Setting the minimum direct gap of Si2GeN4 (Pm) by strain along [100] under uniaxial stress

I ran PBE in VASP to find the strain along [100] under uniaxial stress at which Si2GeN4 (Pm) reaches a minimum direct gap of 3.472 eV. The tolerance was 0.004 eV. At the moment the only settings I can compute are 0, +0.5, +1 and +1.5 %.

Starting at +0.5 %, I got 3.532 eV. This is too high. I needed a second point to see the direction. At +1.5 % I get 3.470 eV. That is within the tolerance, so the search stops here. An interpolation between the runs places exactly 3.472 eV near +1.468 %.